# Which biaxial strain in the (0001) plane gives Ga3InSeS3 (P3m1) the minimum direct gap we want?

At which biaxial strain in the (0001) plane does the minimum direct gap of Ga3InSeS3 (P3m1) reach 0.9 eV, to within 0.1 eV? Calculations with LDA in GPAW 26.7.0 can answer that. Here the choice is restricted: a run can be set up at -0.8, 0, +0.8 and +1.6 %, but nowhere else.

Starting at 0 %, the calculation gives 1.1 eV.

Too high, then. To learn which way the value moves, a second calculation at +0.8 % follows, and it yields 0.9 eV.

This lands close enough to the target of 0.9 eV, and the search stops there.